Target: volume per atom of AlInSbAs (Pmm2) at 30.19 Å³ ± 0.05 Å³. Variable: biaxial strain in the (001) plane. Method PBE, program CP2K. Runs are available only at -1.2, 0, +1.2 and +2.4 %.

At 0 %: 29.87 Å³. Because stretching a crystal usually gives it more volume, a value that is too low calls for a step toward +1.2 %. Run at +1.2 %: 30.22 Å³. The result is close enough to 30.19 Å³. Search ends. Interpolated setting for exactly 30.19 Å³: about +1.10 %.